Going through crystals that contain oxygen to match an elastic constant C12

Let's search 11 crystals that contain oxygen for one whose elastic constant C12 comes to 72 GPa, within 4 GPa, calculating one candidate at a time with PET-OMAD-S in UPET 0.3.1. Here is the volume per atom for every candidate, taken from earlier calculations:

| candidate | volume per atom (Å³) |
|---|---|
| K2TaNbO6 (Fm-3m) | 12.7 |
| KLaO2 (R-3m) | 18.0 |
| TiSO (P2_13) | 12.9 |
| MgZnSi2O6 (R3) | 8.9 |
| Ba2YNbO6 (Fm-3m) | 14.9 |
| Ba3In2Cl2O5 (I4/mmm) | 18.6 |
| CoPdO2 (R-3m) | 10.1 |
| Sr2CaO3 (P-3m1) | 15.7 |
| ScInO3 (P6_3/mmc) | 12.7 |
| OsO2 (rutile) | 10.5 |
| Ba2InPO6 (P4/mmm) | 13.1 |

So for crystals that contain oxygen, earlier results say the volume per atom and the elastic constant C12 mostly move in opposite directions. A larger volume per atom tends to mean a lower elastic constant C12, and we pick on that basis.

Starting with CoPdO2, we get an elastic constant C12 of 131 GPa.

That is too high, so a crystal with a larger volume per atom comes next: TiSO, with a volume per atom of 12.9 Å³. It gives 109 GPa.

If the change between the last two results were linear, the target would sit at a volume per atom of about 17.6 Å³. Among those left, KLaO2 is closest at 18.0 Å³. It gives 48 GPa.

A linear estimate from the last two results suggests a volume per atom of roughly 16.0 Å³. The nearest remaining candidate is Sr2CaO3, with 15.7 Å³, and it gives 57 GPa.

Below the target. Next is Ba2YNbO6, whose volume per atom is smaller at 14.9 Å³, giving 68 GPa.

So this is the crystal we were looking for.